The task is to find the biaxial strain in the (001) plane that brings the in-plane stress of FeNiPdPt (P4/mmm) to -3.40 GPa. A deviation of up to 0.60 GPa is accepted. We use MACE-MPA-0 in MACE. The calculations can be done at -2.4, -1.2, +1.2 and +2.4 % only.

A first run at -2.4 % gives -6.88 GPa. The value so far is too low. It is known that more stretching needs more tensile stress. The next run therefore used -1.2 % and gave -3.19 GPa. With -3.19 GPa at -1.2 %, the target is met. This took two runs. Between the runs, the value should equal -3.40 GPa at about -1.27 %.